This section searches for the biaxial strain in the (0001) plane that gives NbN (NiAs type) a minimum optical phonon frequency of 176.48 cm⁻¹, with a tolerance of 2.00 cm⁻¹. All runs use PBE, as implemented in CP2K 2026.2. The available settings are limited to -2, -1, 0, +1 and +2 %.

The first run, at +1 %, gives 158.47 cm⁻¹.

The value is below the target. Since a single run gives no direction, a second run follows at +2 %, with 148.33 cm⁻¹.

The last two runs, joined by a straight line, point to about −0.8 %. At −1 %, the nearest available setting, the result is 176.08 cm⁻¹.

At −1 % the value is 176.08 cm⁻¹, which meets the target of 176.48 cm⁻¹. The search took three runs.